The task is to find the biaxial strain in the (001) plane at which the band gap of SiGeN2O (Cm) reaches 3.694 eV, to within 0.010 eV. Calculations with PBE in GPAW 26.7.0 are used to answer it. The settings that can be calculated are -2.25, -1.5, -0.75 and 0 %. Values in between cannot be run.

The first run, at -1.5 %, gives 3.619 eV. The result falls short of the target, but one run cannot show the trend. A second run at -0.75 % gives 3.530 eV. On a linear estimate the target lies at roughly -2.13 %, so the next run was at -2.25 %. It gives 3.697 eV. That lies within tolerance, and no further runs are needed.